## Data on TiS (WC type): density of states near the Fermi level versus share of Ti replaced by Hf

The aim here is to find the share of Ti replaced by Hf at which the density of states near the Fermi level of TiS (WC type) reaches 0.255 states/eV per atom within 0.004 states/eV per atom, using r2SCAN calculations in VASP. Runs are available at 0, 12.5, 50, 75 and 100 % and at no other settings, which means the setting in question can only be one of these.

A first calculation at 12.5 % yields 0.244 states/eV per atom. As the result is too low and the direction of change is not yet known, the next run is placed at 0 %, which yields 0.265 states/eV per atom. Here the search stops short of success: the target 0.255 states/eV per atom lies between the results for 0 % and 12.5 %, with no setting in between, and neither result is within the tolerance. The closer one is 0 %, at 0.265 states/eV per atom, and linear interpolation suggests about 6 %.